This search goes through 11 crystals that contain titanium to find one with a density of states near the Fermi level of 0.552 states/eV per atom, within 0.030 states/eV per atom. The density of states near the Fermi level is calculated with PBE in CP2K, one candidate at a time. Before we start, let's look at the volume per atom of each candidate, as found in earlier calculations.

| candidate | structure | volume per atom (Å³) |
|---|---|---|
| ZrTiC | R3m | 15.30 |
| Ti3InN4 | Pm-3m | 10.58 |
| TiTaW2 | Pmmm | 16.52 |
| TiNb4C2N3 | R-3m | 10.87 |
| TiAl3N4 | Pm | 11.15 |
| TiTaWC3 | P3m1 | 10.55 |
| CsLaTiNbO6 | F-43m | 13.46 |
| HfTi2CN2 | P3m1 | 10.56 |
| LaTiBi2O6 | P3m1 | 15.00 |
| TiTa2VSi4 | P2/m | 16.21 |
| HfTiMo2 | P2/m | 17.23 |

For crystals that contain titanium, earlier results show a common pattern: when the volume per atom is larger, the density of states near the Fermi level is mostly higher as well. Let's use that to pick candidates.

1. As a first try, HfTiMo2 gives 1.121 states/eV per atom.
2. That is too high, so next is a crystal with a smaller volume per atom: CsLaTiNbO6, at 13.46 Å³. It gives 0.223 states/eV per atom.
3. Using a straight line through the two latest results, the estimate is a volume per atom of about 14.84 Å³. Of the candidates left, LaTiBi2O6 (15.00 Å³) is closest, and its result is 0.418 states/eV per atom.
4. A straight line through the last two results puts the target at a volume per atom of about 16.06 Å³. Among the crystals left, TiTa2VSi4 comes nearest (16.21 Å³), and it gives 0.684 states/eV per atom.
5. Next, we draw a straight line through the last two results. It meets the target near a volume per atom of 15.61 Å³, so we take ZrTiC, the closest remaining candidate at 15.30 Å³, and get 0.563 states/eV per atom.

This crystal matches the target, which ends the search after five runs.